At which pressure does the lattice parameter a of Zr2Hf3O10 (R-3m) reach 3.569 Å, within 0.004 Å? Calculations with SevenNet-0 in SevenNet answer this. The accessible settings are limited to 0, 4, 8, 12 and 16 GPa.

At 0 GPa, the first result is 3.609 Å. With the value too high and given that pressure usually shortens the lattice parameters, the next run uses 8 GPa. It gives 3.571 Å. The result is within the tolerance, so the search stops here, after two runs.